At which biaxial strain in the (0001) plane does the minimum direct gap of ZnS (wurtzite) reach 2.26 eV, within 0.01 eV? We answer this with PBEsol+D3(BJ) calculations in VASP. Only the settings 0, +1, +2 and +3 % are available for runs.

Starting at 0 %, the result is 2.28 eV. +2 % is tried next and gives 2.17 eV. It was the only direction left, because the first run used an extreme setting and its value was too high. The target lies between the results at 0 % and +2 %, so the next run is at +1 %. It gives 2.26 eV. That is close enough to the target of 2.26 eV, and no further runs are needed.